NiSi (P2_13): lattice parameter a as controlled by share of Si replaced by Ga

The question addressed here is what share of Si replaced by Ga gives NiSi (P2_13) a lattice parameter a of 4.54 Å, to within 0.01 Å. Each step is a calculation with PET-OMat-S, carried out in UPET 0.3.1. The available settings are limited to 0, 6.25, 12.5 and 25 %.

At 0 %, the starting point, the result is 4.50 Å. An undershoot at the very first run, which used the outermost setting, leaves a single direction open. Moving one step in that direction, to 6.25 %, gives 4.51 Å. From a linear estimate the target should lie at roughly 25.0 %. The run is made at 25 %, the closest available setting, and returns 4.54 Å. That lies close enough to 4.54 Å, and the search stops after three runs.